Among 11 crystals that contain carbon, one is sought whose c-axis Drude plasma energy equals 1.7 eV to within 0.2 eV. Calculations with r2SCAN in VASP 6.6.1 are made for a single candidate at a time.

The candidates and their Fermi velocity, as obtained in earlier calculations, are tabulated below.

| candidate | structure | mean Fermi velocity (×10⁵ m/s) |
|---|---|---|
| LaC2 | I4/mmm | 7.55 |
| MoGeC2 | R3m | 3.27 |
| YC2 | I4/mmm | 9.66 |
| NbAlC | R3m | 5.93 |
| AlWCN | P3m1 | 4.11 |
| HfNbC | R3m | 4.11 |
| TiMoC | P3m1 | 2.04 |
| TiNbC | R3m | 3.47 |
| AlWAsC | P3m1 | 6.37 |
| HfTiCN | P3m1 | 4.54 |
| VWCN | R3m | 4.65 |

For crystals that contain carbon, previous results indicate that the c-axis Drude plasma energy is mostly higher where the Fermi velocity is higher, and the search makes use of this.

LaC2 is taken first, and its c-axis Drude plasma energy is 6.6 eV. Since the result is above the target, MoGeC2 is chosen next for its lower Fermi velocity of 3.27 ×10⁵ m/s. Its result is 1.7 eV. With this the search is complete after two runs: this is the crystal required.